# Which strain along [001] under uniaxial stress gives LaTiAlSnO6 (F-43m) the wanted mean nearest-neighbour distance

The mean nearest-neighbour distance of LaTiAlSnO6 (F-43m) is to be brought to 2.0348 Å (tolerance 0.0010 Å) by varying the strain along [001] under uniaxial stress. Each run uses PBEsol in VASP. Settings that can be run are limited to -3.6, -2.4, -1.2 and 0 %.

Run 1, at 0 %, gives 2.0612 Å.

The value is too high. Stretching a crystal usually moves its atoms apart, so the search moves to -2.4 %, which gives 2.0438 Å.

A linear estimate gives about -3.6 %. Run at -3.6 %, nearest possible: 2.0355 Å.

That meets the target 2.0348 Å within tolerance. Search stopped after three runs.